At which pressure does the mean nearest-neighbour distance of Ti2TaNbCo8 (R3m) reach 2.446 Å, within 0.001 Å? This is answered by calculations with PBE in VASP 6.6.1. For this question, the available settings are 0, 2.5, 5 and 7.5 GPa only.

A first calculation at 0 GPa gives 2.462 Å. The current value is too high, and pressure usually brings the atoms closer together. Accordingly, 5 GPa is chosen next. It gives 2.446 Å. The target is reached within the tolerance after two runs, and the search ends here.